Fe3Co2 (Fmmm): setting the volume per atom by biaxial strain in the (100) plane

The question is which biaxial strain in the (100) plane brings the volume per atom of Fe3Co2 (Fmmm) to 11.61 Å³, within 0.01 Å³. Calculations with MEAM in LAMMPS 22 Jul 2025 answer it. The available settings are -2, -1, 0, +1 and +2 %. No others can be run.

First setting: 0 %. Result: 11.46 Å³. The value so far is too low. It is known that stretching a crystal usually gives it more volume. This points to +1 %. The run there gave 11.53 Å³. A straight line through the last two runs reaches the target near +2.1 %. The nearest available setting is +2 %. It gives 11.61 Å³. The value falls inside the tolerance. The search took three runs in all.